**Mg7SiN6 (Ibam): determination of the biaxial strain in the (001) plane that yields a specified volume per atom**

The target is a volume per atom of 11.735 Å³ ± 0.020 Å³ for Mg7SiN6 (Ibam). The biaxial strain in the (001) plane is varied, and each setting is evaluated with PBE in VASP 6.6.1. No settings other than -1.6, -0.8, 0, +0.8 and +1.6 % are accessible in the calculations.

The search was started at 0 %, where a value of 11.580 Å³ was obtained. Because stretching a crystal usually gives it more volume, a result that is too low indicates on which side the next setting lies. +1.6 % was therefore run, giving 11.776 Å³.

The target lies between the results at 0 % and +1.6 %, so +0.8 %, between the two, was tried next. It gave 11.676 Å³. It was found that 11.735 Å³ falls between the results for +0.8 % and +1.6 %, which are neighbouring settings, while neither result is within the tolerance. The search was therefore ended without a match. +1.6 % is the closest, at 11.776 Å³. A linear estimate places the target at about +1.27 %.